At which pressure does the volume per atom of Lu2Ti2O7 (Fd-3m) reach 11.187 Å³, within 0.020 Å³? Calculations with PBEsol in VASP are used to find out. The accessible settings are limited to 0, 2, 4 and 8 GPa.

The search begins at 0 GPa, which gives 11.285 Å³. The current result is too high, and pressure lowers the volume per atom. This points to 2 GPa as the next setting. The run there gives 11.181 Å³. This meets the tolerance. The search is complete.